At what thickness of a hydrogen-capped film with (001) faces does Ge (diamond) reach a minimum direct gap of 2.210 eV, within 0.090 eV? Calculations with PBEsol in SIESTA 5.4.2 can answer that, as follows. All structures used here come from an earlier relaxation with PBE. The set of settings is fixed at 4.3, 8.6, 13 and 17.3 Å, and runs outside that set are not possible.

The first run, at 8.6 Å, gives 1.121 eV. The result falls short of the target, but one point gives no direction. A run at 4.3 Å gives 2.165 eV. That counts as a match for the target, and the search is finished after two runs.